We are looking for a crystal among 13 films that contain nitrogen whose ionisation energy is 4.674 eV, to within 0.100 eV. Each candidate is calculated with LDA in SIESTA, one after the other. We did not relax the structures with the same method. They had been relaxed with r2SCAN before these calculations.

For each candidate, the band gap is known from previous calculations, as listed below.

| candidate | crystal structure | film | band gap (eV) |
|---|---|---|---|
| InN(10-10) | wurtzite | 12.3 Å | 0.31 |
| HfGeN2O(010) | Cc | 12.3 Å | 1.96 |
| Ge3N4(0001) | P6_3/m | 7.7 Å | 0.78 |
| Ge2N2O(110) | Cmc2_1 | 4.9 Å | 1.94 |
| ScInN2(11-20) | R-3m | 11.5 Å | 0.38 |
| CaCd2C3N6(010) | C2/m | 5.3 Å | 2.43 |
| Mg2TaN3(010) | C2/m | 9.2 Å | 0.56 |
| LiGe2N3(110) | Cmc2_1 | 14.3 Å | 2.58 |
| NbN(110) | I4_1md | 17.5 Å | 0.25 |
| Sr4MgZnN4(100) | Cmmm | 5.4 Å | 0.28 |
| Al2GaInN4(100) | I-4 | 9.0 Å | 0.58 |
| ZnSiN2(100) | Pna2_1 | 7.9 Å | 2.19 |
| ScAlN2(010) | Pna2_1 | 13.7 Å | 2.71 |

Among films that contain nitrogen, a larger band gap has mostly gone together with a higher ionisation energy in earlier results. That trend helps decide which candidate to try next. Our first calculation was for ZnSiN2(100). Its ionisation energy is 5.675 eV. The result is above the target, which points to a crystal with a smaller band gap. Next is Ge3N4(0001) (0.78 eV), giving 6.012 eV. Against the rule of thumb, Ge3N4(0001) takes us further from the target. Clearly the band gap is not the only factor. Since the value is too high, we picked NbN(110), which has a smaller band gap of 0.25 eV. The result is 2.916 eV. Drawing a straight line through the last two results, we expect the target at a band gap of roughly 0.55 eV. Mg2TaN3(010), with 0.56 eV, is the nearest remaining candidate and gives 4.649 eV. This crystal meets the target within the tolerance, so no further candidates were needed after four runs.